At which biaxial strain in the (0001) plane does the minimum direct gap of WMoSe4 (P-6m2) come to 1.262 eV, within 0.020 eV? We determine this with PBEsol in GPAW. We use crystal structures that were relaxed beforehand with rev-vdW-DF2. Calculations are possible at -2, -1, 0, +1 and +2 % and at no intermediate or further settings.

We start at +1 % and obtain 1.178 eV.

This lies below the target, and a single run does not show which way to go, so we make a second run at 0 %, which gives 1.272 eV.

This is close enough to the target of 1.262 eV, which ends the search after two runs.

For exactly 1.262 eV, interpolation between the runs suggests about +0.11 %.